For SiGePbC (P3m1), the pressure is sought at which the density comes to 6.71 g/cm³, within 0.03 g/cm³. Each run is a calculation with rev-vdW-DF2 in Quantum ESPRESSO. The set of settings at which calculations were possible is limited to 0, 1.5, 3 and 6 GPa.

The search begins at 0 GPa, where the value obtained is 6.52 g/cm³.

The search has so far produced a value that is too low. As pressure raises the density, the next run is made at 3 GPa, which returns 6.85 g/cm³.

A straight line through the last two results reaches the target at about 1.7 GPa. The nearest available setting is 1.5 GPa, which gives 6.69 g/cm³.

This value meets the target of 6.71 g/cm³ within the tolerance, so no further runs are required.

The complete sequence of runs is given in the table that follows, beginning with the earliest.

| pressure (GPa) | density (g/cm³) |
|---|---|
| 0 | 6.52 |
| 3 | 6.85 |
| 1.5 | 6.69 |